# Locating a crystal with a chosen band gap among crystals that contain aluminium

Aim of this experiment: find, among 13 crystals that contain aluminium, one with a band gap of 4.4 eV (tolerance 0.1 eV). Method: revPBE in VASP, one candidate after the other. Structural relaxation was done beforehand, with PBE. We already know the mean atomic mass of all candidates, as listed here.

| candidate | mean atomic mass (u) |
|---|---|
| Al2CS (P3m1) | 24.5 |
| TaAlCoRu (P4mm) | 92.0 |
| YAl4BN6 (P3m1) | 24.3 |
| Al3Ga2BN6 (P3m1) | 26.3 |
| Al3In2BN6 (P3m1) | 33.8 |
| Al2GaBN4 (Cm) | 23.8 |
| Al2Sb2AsP3 (Amm2) | 58.2 |
| AlGa2As2P (Imm2) | 57.9 |
| Al2PN (R-3m) | 24.7 |
| HfAlN2F (P-6m2) | 50.5 |
| Al2O3 (C2/m) | 20.4 |
| Sc2Al3BN6 (P3m1) | 22.1 |
| Al2NiCu (P4/mmm) | 44.1 |

To guide the choice, we rely on a trend seen in earlier results for crystals that contain aluminium: where the mean atomic mass is higher, the band gap is mostly smaller. Run 1: AlGa2As2P, which gives 1.2 eV. Too low. The next candidate should have a lower mean atomic mass, so we take Sc2Al3BN6, whose mean atomic mass is 22.1 u. Result: 2.5 eV. That is too low, so a crystal with a lower mean atomic mass is next: Al2O3, with a mean atomic mass of 20.4 u. It gives 4.4 eV. The search is complete: this is the crystal we were after, found after three runs.